### Searching crystals of four elements for a target extinction coefficient at 589 nm

The extinction coefficient at 589 nm of 11 crystals of four elements is calculated one by one with PBEsol in VASP 6.6.1 until one comes within 0.07 of 3.33.

The table below collects the band gap of the candidates, as found in earlier calculations.

| candidate | structure | band gap (eV) |
|---|---|---|
| MgBeGe2P4 | I-4 | 1.1 |
| V2MnGa2Ni3 | Pn-3m | 0.0 |
| BaHfP2O8 | P-3m1 | 4.5 |
| LaLuAl2O6 | P-3m1 | 3.2 |
| CuBSeS | I2_12_12_1 | 1.5 |
| BaSrSb2O6 | Cm | 0.8 |
| Ba3AsPS8 | P3m1 | 1.1 |
| TaFePb2O6 | P4/mmm | 0.0 |
| Na2AlBS4 | I-4 | 3.6 |
| Zn3Hg2TeS4 | R3m | 0.0 |
| AlGaAg2Se4 | I-4 | 0.6 |

Since earlier results for crystals of four elements show that those with a larger band gap mostly have a lower extinction coefficient at 589 nm, the band gap of each candidate offered a guide to where its extinction coefficient at 589 nm would lie. The search starts with MgBeGe2P4, which gives an extinction coefficient at 589 nm of 0.49. This is too low, so a crystal with a smaller band gap is next: V2MnGa2Ni3, whose band gap is 0.0 eV. It gives 3.29. This matches the target of 3.33, so the search stops with this crystal.